Which biaxial strain in the (0001) plane gives GeSn3Te3Se (R3m) the wanted volume per atom

Target: a volume per atom of 30.30 Å³, within 0.03 Å³, for GeSn3Te3Se (R3m). Setting varied: biaxial strain in the (0001) plane. Method: PBEsol in CP2K 2026.2. Only the settings -3, -2, -1 and 0 % can be computed.

Run one, at -3 %: 29.93 Å³.
The current value is too low, and stretching a crystal usually gives it more volume. This points to -1 % as the next setting. It gives 30.29 Å³.
This matches the target within the tolerance. The search ends here, after two runs.